**Tuning the density of CaSnB2O6 (R-3) through the pressure**

The question was what pressure brings the density of CaSnB2O6 (R-3) to 4.452 g/cm³, give or take 0.020 g/cm³. I searched for the answer with PET-OMAD-S in UPET. Any run I do has to be at one of 0, 4, 8, 12 and 16 GPa, as no other settings are possible.

I began with 0 GPa, which gave 4.177 g/cm³. The value so far was too low. Since pressure raises the density, I knew which side to go to, and the next run at 4 GPa gave 4.316 g/cm³. A linear estimate from the two latest runs gives about 7.9 GPa. The nearest available setting is 8 GPa, and there the result was 4.439 g/cm³. Close enough to the target, so I stopped here.